Target: an ionisation energy of 8.153 eV ± 0.070 eV. Candidates: 9 films that contain hafnium. Method: PBE0@PBE, GPAW, one candidate per run. The crystal structures had been relaxed beforehand with r2SCAN.

Values of band gap from earlier calculations are given for all candidates in the table below.

```json
[
  {"candidate": "HfO2(001)", "crystal structure": "Pbca", "film": "10.1 Å", "band gap (eV)": 6.2},
  {"candidate": "HfSiO4(110)", "crystal structure": "I4_1/amd", "film": "7.0 Å", "band gap (eV)": 6.9},
  {"candidate": "HfNbNO3(100)", "crystal structure": "P2_1", "film": "9.9 Å", "band gap (eV)": 4.8},
  {"candidate": "HfMoN2O2(001)", "crystal structure": "C2/m", "film": "13.0 Å", "band gap (eV)": 3.2},
  {"candidate": "HfSnO4(001)", "crystal structure": "P2_1/c", "film": "5.3 Å", "band gap (eV)": 5.0},
  {"candidate": "HfSnS4(110)", "crystal structure": "Imma", "film": "5.2 Å", "band gap (eV)": 3.0},
  {"candidate": "Sr2HfSnO6(100)", "crystal structure": "I4/m", "film": "5.7 Å", "band gap (eV)": 5.3},
  {"candidate": "Hf2N2O(001)", "crystal structure": "C2/c", "film": "7.2 Å", "band gap (eV)": 5.0},
  {"candidate": "HfSiC2(11-20)", "crystal structure": "R3m", "film": "9.9 Å", "band gap (eV)": 2.2}
]
```

For films that contain hafnium, previous results show that the ionisation energy is mostly higher where the band gap is larger. The next candidate is chosen with this in mind. The calculation of HfNbNO3(100), as first candidate, yields 8.248 eV. Too high. Moving to a smaller band gap, the search takes HfMoN2O2(001), whose band gap is 3.2 eV, and obtains 8.150 eV. This crystal is therefore the one sought, and no further candidates are examined.